The task is to tune the strain along [1-100] under uniaxial stress for MgSiO3 (R3c) until its maximum zone-centre phonon frequency without LO shift is 835.6 cm⁻¹, give or take 0.7 cm⁻¹. Each run is a PBEsol calculation in the unnamed code. The setting is limited to a fixed set. It can take -2.4, -1.6, -0.8 and 0 %, and nothing in between.

At −2.4 %, the first run gives 844.9 cm⁻¹.

The first run used the setting at one end of the range, and its value came out too high. Only settings on one side remain, so −1.6 % is next. It gives 839.9 cm⁻¹.

Draw a straight line through the last two points. It hits the target near −0.91 %. The next run is at −0.8 % and gives 835.2 cm⁻¹.

The result lies within the tolerance, so the search is over.

All runs so far are collected in the table below, in order.

\begin{tabular}{lr}
\hline
strain (\%) & max. phonon at Γ, no LO shift (cm⁻¹) \\
\hline
-2.4 & 844.9 \\
-1.6 & 839.9 \\
-0.8 & 835.2 \\
\hline
\end{tabular}